## Setting the electron mean free path at 300 K of HfC (rock salt) through the choice of pressure

We look for the pressure that brings the electron mean free path at 300 K of HfC (rock salt) to 31.4 nm, to within 0.3 nm, with r2SCAN calculations run in the unnamed plane-wave code. Calculations are limited to the settings 0, 4, 8 and 16 GPa.

A first calculation at 8 GPa yields 28.3 nm. The value is too low, and with only one run the direction is open, so a second run is made at 4 GPa. Result: 26.6 nm. A straight line through the last two runs reaches the target near 15.3 GPa. The nearest available setting is 16 GPa, which gives 31.4 nm. That meets the target 31.4 nm within the tolerance. Search complete after three runs.